# A target band gap among crystals that contain sodium

We look among 10 crystals that contain sodium for one whose band gap is 2.50 eV, to within 0.10 eV. Each candidate is calculated separately with PBE in GPAW. Here is the formation energy of each candidate, known from earlier calculations:

| candidate | structure | formation energy (eV/atom) |
|---|---|---|
| Na2ZnS2 | P2_1/c | −1.00 |
| Na2AgAs | Cmcm | −0.39 |
| Rb2Na2PCl | R-3m | −0.64 |
| NaLiCu2Te2 | P-3m1 | −0.51 |
| Cs3Na2Cl5 | P4/mmm | −1.80 |
| NaIn2TlC2 | P-6m2 | 0.81 |
| NaLaZr2O6 | Fm-3m | −3.07 |
| Na5Ag3O4 | I4/mmm | −0.82 |
| NaTi2BiO6 | C2/m | −2.39 |
| Na2YTe2F | Cmmm | −1.67 |

Earlier results for crystals that contain sodium show that those with a higher formation energy mostly have a smaller band gap. That guides the choice here.

Starting with Na2ZnS2, we get a band gap of 2.30 eV. The result is below the target, so we move to a lower formation energy. Na2YTe2F has −1.67 eV/atom and gives 0.95 eV. That is further off, although the formation energy of Na2YTe2F pointed the other way. So the formation energy is only a guide. The search continues. Since that is too low, we pick a crystal with a lower formation energy, namely NaLaZr2O6 at −3.07 eV/atom. It gives 2.56 eV. This is the crystal that was sought, with a value matching 2.50 eV.